## Target band gap for AlInO3 (R3m): search over biaxial strain in the (10-10) plane

At which biaxial strain in the (10-10) plane does the band gap of AlInO3 (R3m) reach 2.637 eV, within 0.005 eV? Calculations with r2SCAN+rVV10 in VASP answer this. Crystal structures come from a prior relaxation with PBE. Runs are possible only at -2.25, -1.5, -0.75 and 0 %.

The first run, at 0 %, gives 2.600 eV.

Result of the first run, at the edge of the range: too low. The search therefore moves to the only side left and runs −0.75 %, obtaining 2.635 eV.

The target is met at −0.75 %, with 2.635 eV.